# Value of the biaxial strain in the (001) plane for a chosen strain normal to the plane in Ba2SrTi3O9 (Cmmm)

At which biaxial strain in the (001) plane does the strain normal to the plane of Ba2SrTi3O9 (Cmmm) reach 1.776 %, within 0.200 %? PBEsol calculations in Quantum ESPRESSO answer this. Calculations are available only at the following settings: -3, -1.5, +1.5 and +3 %.

The search begins at -1.5 %, with a result of 1.067 %. The result is too low, and because a crystal that is stretched in a plane usually gets thinner across it, the next setting is -3 %. It yields 2.225 %. The search ends without a setting that meets the target. The settings -3 % and -1.5 % are adjacent, and their results enclose 1.776 %, yet both lie outside the tolerance. Of the two, -3 % comes closest with 2.225 %. Interpolating linearly gives about -2.4 %.